**Mean nearest-neighbour distance of Ta2W3Si5Ge5 (Cm) as a function of strain along [010] under uniaxial stress**

The aim is to establish the strain along [010] under uniaxial stress for which the mean nearest-neighbour distance of Ta2W3Si5Ge5 (Cm) lies within 0.0010 Å of 2.6412 Å. To this end, runs at several settings were made with PET-OMAD-S in UPET. Calculations can be performed only at the following settings: -3.6, -2.4, -1.2 and 0 %.

The initial run is made at -2.4 %. It gives 2.6287 Å. The value obtained so far is too low. Since stretching a crystal usually moves its atoms apart, the next run is made at -1.2 %, which gives 2.6382 Å. Proceeding further in the same direction, the next run is made at 0 %. It gives 2.6412 Å. It agrees with the target of 2.6412 Å within the tolerance, which concludes the search.